This memo tracks a search through 10 crystals of two elements for a Debye temperature of 482 K, within 8 K. Each candidate is run separately with r2SCAN in GPAW 26.7.0.

Each candidate's mean atomic mass is known beforehand and is listed here.

| candidate | structure | mean atomic mass (u) |
|---|---|---|
| TaSi | rock salt | 104.5 |
| Al2Co | antifluorite | 37.6 |
| YPt2 | cubic Laves | 159.7 |
| CoGe2 | fluorite | 68.1 |
| ScCo | CsCl type | 51.9 |
| YIn3 | Cu3Au type | 108.3 |
| Rh7W | Fm-3m | 113.0 |
| BeNi | CsCl type | 33.9 |
| TaS | I4_1md | 106.5 |
| ZnIr | CsCl type | 128.8 |

The choice is guided by earlier results for crystals of two elements, where a higher mean atomic mass usually came with a lower Debye temperature.

Our first run is on TaSi, which gives 361 K. Since the value is too low, we try CoGe2, which has a lower mean atomic mass of 68.1 u. Result: 314 K. The result for CoGe2 moved away from the target, against the rule of thumb, so mean atomic mass is clearly not the whole story. We carry on. Since the value is too low, we try Al2Co, which has a lower mean atomic mass of 37.6 u. Result: 489 K. So this is the one, and the search ends here.